Of 8 crystals that contain silicon, which reaches a density of 6.36 g/cm³ (tolerance 0.10 g/cm³)? Each candidate is calculated in turn with AM05 in Quantum ESPRESSO. Known in advance for all candidates: the mean atomic mass.

| candidate | mean atomic mass (u) |
|---|---|
| TiSiC2 (P6_3mc) | 25 |
| Si5GeN8 (F-43m) | 23 |
| TiWSi2Ge2 (F222) | 72 |
| Ca6SiGeO2 (P4/mmm) | 37 |
| TiNbSi2Ge2 (F222) | 57 |
| MoSiC2 (P-4m2) | 37 |
| Si3As4 (I-43d) | 55 |
| Si2CO6 (C2) | 18 |

The choice of candidate relies on earlier results for crystals that contain silicon, in which a higher mean atomic mass mostly came with a higher density.

1. Run 1: TiWSi2Ge2. Result 8.41 g/cm³.
2. A lower mean atomic mass should lower the result. Candidate Si3As4 (55 u) gives 4.42 g/cm³.
3. A linear estimate through the last two points gives a mean atomic mass of about 63 u. Candidate TiNbSi2Ge2 (57 u) is nearest and gives 6.41 g/cm³.

This crystal is the one sought. Search complete.